For MoO3 (P2_1/m), which biaxial strain in the (001) plane gives a minimum direct gap of 2.944 eV, within 0.010 eV? I find out by running LDA calculations in Quantum ESPRESSO. For the structures themselves I relied on a prior relaxation with r2SCAN+rVV10. Keep in mind that the calculations cover just 0, +1.5, +3 and +4.5 %. Values in between were not computed.

I start at 0 % and get 2.830 eV. Because the first setting was already the last one available in its direction, a value that is too low leaves me with one side to search. I pick +3 % and obtain 3.029 eV. By a straight line through the two most recent points, the target lies at about +1.7 %. At +1.5 %, the closest setting I can use, I get 2.949 eV. This meets the target of 2.944 eV within the tolerance, and the search stops.